We are given 12 crystals that contain indium and need one with a shear modulus of 24.70 GPa, to within 2.00 GPa. Candidates are calculated one by one using MACE-MPA-0 in MACE.

The formation energy of each candidate is known from earlier calculations and is listed in the table below.

| candidate | formation energy (eV/atom) |
|---|---|
| ZnGa2In2CdO8 (Pm) | -1.7268 |
| AlIn2RuO6 (R-3) | -1.7423 |
| GaIn2BiO6 (R3) | -1.6612 |
| In3SbAs2 (Imm2) | -0.1914 |
| BaSrTaInO6 (I4/mmm) | -2.7570 |
| GaInAg2O4 (P-6m2) | -1.2398 |
| ScGaInN3 (Cm) | -0.6912 |
| In4SbAs2P (Pmm2) | -0.1984 |
| AlIn3Sb3N (R3m) | -0.0358 |
| AlGa3In2As3P3 (Cm) | -0.3477 |
| GaInAs2 (Cm) | -0.2779 |
| Mn2In8NiCu (P422) | 0.0133 |

To guide the choice, we use a trend from earlier results for crystals that contain indium: those with a higher formation energy mostly have a lower shear modulus.

Starting with AlIn3Sb3N, the calculation gives a shear modulus of 16.08 GPa.

To bring the value up, the next candidate has a lower formation energy: GaInAs2 (-0.2779 eV/atom). It returns 24.37 GPa.

Since this crystal meets the target, the search is complete after two runs.